For Al3Ga5As5N3 (P3m1), we search for the share of As replaced by Sb that gives a lattice parameter a of 3.67 Å within 0.01 Å, using LDA in VASP. A run is possible at 0, 20, 60, 80 and 100 %, and at no setting in between or beyond.

At 20 %, the first calculation yields 3.69 Å. The result exceeds the target. To learn which way to move, we add a run at 60 % and get 3.76 Å.

A linear estimate from the last two runs puts the target near 9 %. We run at 0 %, the closest setting available, and obtain 3.67 Å. The target, 3.67 Å, is reached within the tolerance, and the search stops.